## Biaxial strain in the (001) plane required for a specified volume per atom in WMoSe2S2 (Pm)

Target: a volume per atom of 19.77 Å³ for WMoSe2S2 (Pm), tolerance 0.06 Å³. Variable: biaxial strain in the (001) plane. Calculations: MACE-MPA-0+D3(BJ) in MACE 0.3.16. Only the settings -1.5, 0, +1.5 and +3 % can be run.

Starting at 0 %, the calculation gives 18.91 Å³. Stretching a crystal usually gives it more volume. With the value too low, this points to +1.5 % as the next setting. Result: 19.32 Å³. The last two runs, joined by a straight line, give an estimate of about +3.1 %. The next run is at +3 %, the nearest setting available, and gives 19.74 Å³. The result meets the target of 19.77 Å³ within tolerance. The search ends after three runs.

The table below lists every run described above, in order of execution.

<table>
<tr><th>strain (%)</th><th>volume per atom (Å³)</th></tr>
<tr><td>0</td><td>18.91</td></tr>
<tr><td>1.5</td><td>19.32</td></tr>
<tr><td>3</td><td>19.74</td></tr>
</table>